Which of 15 crystals of space group P3m1 has a mean nearest-neighbour distance of 2.4523 Å, within 0.0300 Å? We calculate the mean nearest-neighbour distance for one candidate at a time with LDA in SIESTA. The mean atomic mass is already known for each candidate:

```
candidate     mean atomic mass (u)
InAgSn                       113.8
Re4Te7Se                     143.1
Zr2Hf2Se5S3                   85.9
HgPbSeS                      129.7
Al4Ga4Sb5As3                  76.3
Re4Te5SeS2                   127.2
NiCuRu                        74.4
Re2Se3S                      106.9
Ta3Ge2Pb3C4                  113.1
Al2GaP3                       36.1
W3MoTe3Se5                   118.8
ReWSe2S2                      98.7
Si3GeC2                       30.2
TaNbN2                        75.5
TiWSe3S                       83.4
```

Earlier results for crystals of space group P3m1 show that those with a higher mean atomic mass mostly have a larger mean nearest-neighbour distance. This guides the choice.

1. First candidate: Re4Te7Se. Result: 2.6616 Å.
2. The result is above the target. Next is InAgSn, whose mean atomic mass is lower, at 113.8 u. It gives 2.8726 Å.
3. Against the rule of thumb, InAgSn moved away from the target. Other factors than mean atomic mass matter too. We go on. A candidate with a lower mean atomic mass should bring the value down. The next one is NiCuRu, whose mean atomic mass is 74.4 u, and it gives 2.4750 Å.

This crystal is the match. The search took three runs.